**Picking one of the crystals with the Heusler structure by its maximum zone-centre phonon frequency without LO shift**

The question here is which of 13 crystals with the Heusler structure has a maximum zone-centre phonon frequency without LO shift of 207 cm⁻¹, within 8 cm⁻¹, where the maximum zone-centre phonon frequency without LO shift is calculated with LDA in SIESTA one candidate at a time. The table below collects the volume per atom for every candidate, taken from earlier calculations.

| candidate | volume per atom (Å³) |
|---|---|
| Mn2MoSi | 11.55 |
| Li2InPb | 19.37 |
| AlRu2Mo | 13.70 |
| MnAlRu2 | 12.61 |
| NiAg2Sn | 15.94 |
| Al2CuRh | 12.82 |
| NbAgRu2 | 14.91 |
| LiSc2Rh | 16.44 |
| Al2CoRh | 11.98 |
| LiAl2Cu | 13.03 |
| TiNbRu2 | 14.61 |
| Mg2AgSb | 20.17 |
| LiGa2Au | 15.27 |

Earlier results for crystals with the Heusler structure show that those with a larger volume per atom mostly have a lower maximum zone-centre phonon frequency without LO shift, and this guides which candidate to try next.

For NbAgRu2, the first candidate, the calculation yields 217 cm⁻¹. That is too high, so a crystal with a larger volume per atom is next: LiGa2Au, whose volume per atom is 15.27 Å³. It gives 303 cm⁻¹. Contrary to the rule of thumb, LiGa2Au takes us further from the target, which shows that the volume per atom alone does not decide the outcome. We carry on from here. Because the result is too high, we choose Li2InPb next, whose volume per atom of 19.37 Å³ is larger. Its value is 297 cm⁻¹. The target lies below this value. The next crystal should have a larger volume per atom, and Mg2AgSb, at 20.17 Å³, is chosen. Its result is 207 cm⁻¹. This crystal therefore fulfils the search, which ends after four runs.